### Finding the biaxial strain in its plane that gives Sr2CuI2O2 (single layer) a chosen film height

We want the film height of Sr2CuI2O2 (single layer) at 6.84 Å, within 0.01 Å. Calculations with PET-OMAD-S in UPET tell us which biaxial strain in its plane achieves this. Runs are available at -1, -0.5, 0, +0.5 and +1 % and at no other setting, so the answer must be one of these.

We begin at +1 %, which gives 6.69 Å. Our first choice is the setting at one end of the range, and the result is too low. Only one side is left to search. We continue with +0.5 %, which gives 6.73 Å. The last two runs, joined by a straight line, put the target at about -0.87 %. We take -1 % as the nearest setting and find 6.84 Å. This is within the tolerance, so the search stops here.